Aim: find the strain along [001] under uniaxial stress at which MoP2 (C2/m) has a volume per atom of 14.88 Å³, within 0.01 Å³. The runs use PET-OMat-S in UPET 0.3.1. Worth bearing in mind that runs are limited to -2.4, -1.2, 0, +1.2 and +2.4 %.

A first calculation at 0 % comes out at 14.72 Å³. +1.2 % was chosen next because stretching a crystal usually gives it more volume and the last value was too low. It comes out at 14.80 Å³. By a linear estimate the target sits at about +2.4 %, so the next run is at the nearest available setting, +2.4 %. Result: 14.88 Å³. With 14.88 Å³ at +2.4 %, the target of 14.88 Å³ is met, and the search ends after three runs.